**Finding the thickness of a film with (110) faces that gives GaAlSb2 (I-42d) the wanted ionisation energy**

This entry searches for the thickness of a film with (110) faces at which the ionisation energy of GaAlSb2 (I-42d) is 4.980 eV, allowing 0.020 eV. PBEsol calculations in the unnamed plane-wave code supply the values. For reference, the settings that can be run are 4.3, 8.7, 13 and 17.4 Å. Values in between cannot be computed directly.

First run: at 8.7 Å, the value is 4.711 eV. This is below the target. To see how the value responds, I run at 17.4 Å as well and get 4.654 eV. The value moved away from the target, so I try 4.3 Å in the opposite direction and get 4.989 eV. That is close enough to the target of 4.980 eV, and the search stops after three runs.